**The Debye temperature of crystals of space group Pmm2: finding a match to a target**

Which of 11 crystals of space group Pmm2 has a Debye temperature of 449 K, within 20 K? The Debye temperature is calculated with MACE-MPA-0 in MACE 0.3.16, one candidate at a time.

The table lists the volume per atom of each candidate from earlier calculations.

| candidate | volume per atom (Å³) |
|---|---|
| HfTi2Pb3O9 | 13.909 |
| FeCoNi6 | 11.044 |
| ZnCdFeNi | 14.516 |
| CrMo7N8 | 9.750 |
| InBSbAs | 22.815 |
| ScHf2Nb | 21.357 |
| MnCoNi5Os | 11.712 |
| CoAg2Sn | 17.023 |
| MnFe2Ni6Pd3 | 12.571 |
| Hf2Ti2CN3 | 10.818 |
| CrMoN2 | 9.098 |

Earlier results for crystals of space group Pmm2 show that those with a larger volume per atom mostly have lower values of Debye temperature. This guides the choice. Calculated first, CrMoN2 gives 720 K. This is more than the target, which points toward a larger volume per atom. ZnCdFeNi, with 14.516 Å³, gives 277 K. A straight line through the last two results puts the target at a volume per atom of about 12.412 Å³. Of the crystals left, MnFe2Ni6Pd3 comes nearest (12.571 Å³), and it gives 437 K. That meets the target of 449 K, and the search stops after three runs.